Screening crystals of three elements by refractive index

For 10 crystals of three elements, r2SCAN+D3(BJ) calculations in the unnamed code determine the refractive index one crystal at a time until one matches 1.482 within 0.040.

Earlier calculations give the band gap of each candidate, listed below.

| candidate | structure | band gap (eV) |
|---|---|---|
| LiHO | P4/nmm | 5.039 |
| SnSiO4 | Cmmm | 3.111 |
| CaClF | P4/nmm | 6.277 |
| LaGaO3 | R-3c | 4.552 |
| BaClF | P4/nmm | 5.931 |
| HfGe2N4 | I-42d | 3.163 |
| SrTiO3 | R3c | 2.452 |
| WSeS | P-3m1 | 0.972 |
| SrClF | P4/nmm | 6.490 |
| ScVO4 | I4_1/a | 2.777 |

The search draws on a trend from earlier results: crystals of three elements with a larger band gap mostly have a lower refractive index.

SrTiO3 comes first and gives a refractive index of 2.354. Since the value is too high, we move to a larger band gap and calculate LiHO (5.039 eV), which yields 1.499. That matches the target of 1.482 within the tolerance, and the search ends after two runs.